**Tuning of HfNb2VN4 (P2/m) toward a target in-plane stress by means of the biaxial strain in the (100) plane**

For HfNb2VN4 (P2/m), the biaxial strain in the (100) plane is sought at which an in-plane stress of −7.06 GPa is obtained, with a tolerance of 0.70 GPa. All runs were carried out with r2SCAN in VASP. Only the settings -1.6, -0.8, +0.8 and +1.6 % could be sampled in the runs.

The first calculation, at +1.6 %, gives 7.02 GPa.

Because more stretching needs more tensile stress, and the current value is too high, the search was moved to +0.8 %. There, 3.54 GPa was obtained.

A linear estimate from the last two runs places the target at about −1.64 %. The calculation is therefore performed at −1.6 %, the closest available setting, and yields −6.87 GPa.

Since the deviation from −7.06 GPa is within the tolerance, this setting was accepted and the search was terminated after three runs.